**Search among films that contain mercury for a wanted ionisation energy**

Among 15 films that contain mercury, we looked for a crystal with an ionisation energy of 5.38 eV, within 0.04 eV. Each candidate was calculated separately with PBEsol in the unnamed plane-wave code.

For each candidate, the band gap was available from previous calculations. These values are listed here.

| candidate | crystal structure | film | band gap (eV) |
|---|---|---|---|
| Zn3Hg2S5(11-20) | R3m | 7.8 Å | 1.5 |
| Zn3Hg2Se5(100) | Imm2 | 8.2 Å | 1.2 |
| MgCdHg3S5(100) | Imm2 | 6.2 Å | 0.9 |
| Ag2HgGeSe4(100) | I-42m | 5.9 Å | 1.1 |
| ZnCd2Hg2S5(010) | Cm | 6.1 Å | 1.4 |
| HgTe(110) | zinc blende | 14.0 Å | 0.3 |
| ZnCd2Hg3Te3S3(010) | Cm | 19.5 Å | 0.2 |
| Zn3Hg2TeS4(11-20) | – | 8 Å, Te at the surface | 1.5 |
| ZnHgSeS(11-20) | P3m1 | 6.1 Å | 1.6 |
| Hg2SeS(11-20) | P3m1 | 4.2 Å | 1.3 |
| CdHg4Te4Se(11-20) | R3m | 6.8 Å | 0.8 |
| Ga2HgSe2(010) | – | 9 Å, Se at the surface | 0.8 |
| Cd3Hg2SeS4(100) | I-4m2 | 6.3 Å | 1.0 |
| GaHgSbTe(11-20) | R3m | 8.9 Å | 0.7 |
| CdHg4S5(11-20) | R3m | 4.1 Å | 1.3 |

For films that contain mercury, earlier results had shown that the band gap and the ionisation energy mostly rose together, with a larger band gap giving a higher ionisation energy. We relied on this when choosing.

The first candidate was Ga2HgSe2(010), whose ionisation energy came out at 5.01 eV. Since the value was too low, the next candidate had a larger band gap. This was Hg2SeS(11-20), with a band gap of 1.3 eV, and it gave 5.40 eV. This crystal met the requirement, and no further candidates were checked.